This search varies the share of As replaced by P for AlGaIn2As4 (P-42m). The target lattice parameter a is 5.6699 Å, within 0.0100 Å. Each run is a calculation with LDA in CP2K 2026.2. Only the settings 0, 25, 50, 75 and 100 % can be computed.

Start at 25 %. The run gives 5.7706 Å.

The value is too high. One run does not show the direction. A second run at 0 % gives 5.8236 Å.

A linear estimate from the last two runs gives about 72 %. The run is made at 75 %, the nearest setting. Result: 5.6659 Å.

The target 5.6699 Å is met within the tolerance. The search ends here.